# Finding the shear strain between [11-20] and [1-100] that gives YCuO2 (P6_3/mmc) a set band gap

Which shear strain between [11-20] and [1-100] gives YCuO2 (P6_3/mmc) a band gap of 2.573 eV, within 0.007 eV? Each run is a TM calculation in VASP. Only the settings 0, +1.2, +2.4 and +3.6 % are open for runs.

The first run, at +3.6 %, gives 2.555 eV. With the first run at one end of the range and its value too low, there is only one direction left to search. +1.2 % comes next and yields 2.621 eV.

Drawing a straight line through the last two results gives about +2.9 %. +2.4 % is the nearest setting and yields 2.588 eV. The search ends without a match. +2.4 % and +3.6 % are neighbours among the available settings, and their results bracket 2.573 eV without either falling within the tolerance. Closest is +2.4 %, with 2.588 eV. Linear interpolation puts the target at about +2.9 %.